# What biaxial strain in the (0001) plane gives ZnSiN2 (R-3m) the wanted longitudinal speed of sound

I want the biaxial strain in the (0001) plane at which ZnSiN2 (R-3m) has a longitudinal speed of sound of 8.297 km/s, to within 0.030 km/s. The runs are PBEsol calculations in Quantum ESPRESSO. Runs are possible at -1.6, -0.8, 0, +0.8 and +1.6 % only, so I have to work with those points.

At -0.8 % the first run gives 8.618 km/s. Too high, and the direction is unknown after one run. Second run at 0 %: 8.448 km/s. From a straight line through the last two runs the target should lie at about +0.71 %. At +0.8 %, the closest I can use, I get 8.301 km/s. The result matches the target of 8.297 km/s closely enough, so I end the search.